Matching a desired electron affinity across films with (100) faces that contain oxygen

The aim is to identify one of 13 films with (100) faces that contain oxygen with an electron affinity of 2.035 eV, accurate to 0.200 eV, and PBE calculations in CP2K are carried out candidate by candidate.

Earlier calculations provide the band gap for every candidate, as summarised below.

```
candidate       crystal structure                     film  band gap (eV)
GeO2(100)                  rutile                    8.9 Å           1.73
HfO2(100)                P4_2/nmc                    5.3 Å           2.81
ZrO2(100)                P4_2/nmc                   21.7 Å           3.53
ScAlGa2O6(100)                  –  12 Å, Sc at the surface           3.23
LaAlO3(100)                I4/mcm                    5.4 Å           3.66
Mg2Zn3O5(100)                C2/m                    3.4 Å           0.82
MgSiO3(100)                  C2/m                   12.6 Å           4.43
LaNbSi2O8(100)              I-4m2                    3.5 Å           1.13
TiO2(100)                    Pbcn                    4.5 Å           3.07
SiGeN2O(100)                 P2_1                    4.8 Å           2.66
WO3(100)                   P4/ncc                   10.7 Å           1.39
ScPO4(100)                    I-4                   11.4 Å           2.69
SiGeO4(100)                  Cmmm                   12.3 Å           2.39
```

For films with (100) faces that contain oxygen, earlier results show that the band gap and the electron affinity mostly move in opposite directions, with a larger band gap usually coinciding with a smaller electron affinity, and the search made use of this.

1. LaNbSi2O8(100) is taken as the first candidate and yields 5.584 eV.
2. The value lies above the target, which points to a candidate whose band gap is larger. For ZrO2(100), with 3.53 eV, the result is 2.480 eV.
3. Joining the last two results by a straight line suggests a band gap near 3.87 eV. The nearest remaining candidate is LaAlO3(100), with 3.66 eV, for which the result is 1.990 eV.

This value matches the target of 2.035 eV within the tolerance, so this crystal is the one sought.